At which pressure does the lattice parameter c of H15C14SO (P-1) reach 14.549 Å, within 0.050 Å? We answer this with r2SCAN+D3(BJ) calculations in the unnamed plane-wave code. We can only run the calculations at 0, 1, 2 and 4 GPa.

The first run, at 0 GPa, gives 15.222 Å. Our value is too high, and pressure usually shortens the lattice parameters. The search therefore moves to 2 GPa, where we get 14.564 Å. That result is close enough to the target of 14.549 Å, and we stop after two runs.